## Minimum direct gap of Al3Ga3Sb4As2 (Cm) as a function of biaxial strain in the (100) plane

This entry tracks a search over biaxial strain in the (100) plane for Al3Ga3Sb4As2 (Cm). The target is a minimum direct gap of 0.69 eV within 0.01 eV, and each run uses r2SCAN in VASP. We can run at -2.4, -1.6, -0.8 and 0 %, with nothing in between.

Run 1, at 0 %, comes out at 0.75 eV.

With the starting run at the edge of the range and its value too high, all remaining candidates lie on one side. Result for −0.8 %: 0.69 eV.

That is within tolerance, so the search stops here.